Candidates for a target elastic constant C13 among crystals of space group P4mm that contain silicon

Objective: identify which of 13 crystals of space group P4mm that contain silicon has an elastic constant C13 of 28.64 GPa, within 5.00 GPa. The elastic constant C13 is calculated with PET-OMat-S in UPET, one candidate at a time.

For each candidate, volume per atom is already available from earlier calculations:

| candidate | volume per atom (Å³) |
|---|---|
| NiPd3PtSi5 | 13.773 |
| Mn2Al2GaSi | 14.463 |
| Ti2V2SiGe | 14.887 |
| Ba2Pd4Si3P | 20.205 |
| Ni2Pt2Si3Ge | 13.801 |
| Ni2Pt2SiGe | 13.408 |
| CaIn2Si2 | 28.468 |
| SrIn2Si2 | 30.511 |
| CaAl2Si2 | 23.948 |
| PtIr3Si4 | 14.254 |
| VWSi3Ge | 13.728 |
| Hf2V2SiGe | 16.334 |
| NiPdSiGe | 13.899 |

Within crystals of space group P4mm that contain silicon, earlier results link a larger volume per atom to a lower elastic constant C13 in most cases. The selection relies on this.

Starting with NiPdSiGe, the calculated elastic constant C13 is 115.43 GPa. To bring the value down, a crystal with a larger volume per atom is taken: CaAl2Si2, at 23.948 Å³. Its result is 29.13 GPa. This crystal satisfies the requirement, so no further candidates are checked. Total: two runs.